We want to find the strain along [100] under uniaxial stress at which the volume per atom of GaIn2Sb2As (Pmn2_1) reaches 32.083 Å³, within 0.030 Å³. To answer this, we run PET-OMat-S calculations in UPET. Calculations can be run only at the settings -1.2, 0, +1.2 and +2.4 %.

We start with 0 % and obtain 31.893 Å³. The result is too low. Physics helps with the next choice here: stretching a crystal usually gives it more volume. Following this, we move to +1.2 %, which gives 32.071 Å³. With this, the target of 32.083 Å³ is met within the tolerance, and we stop.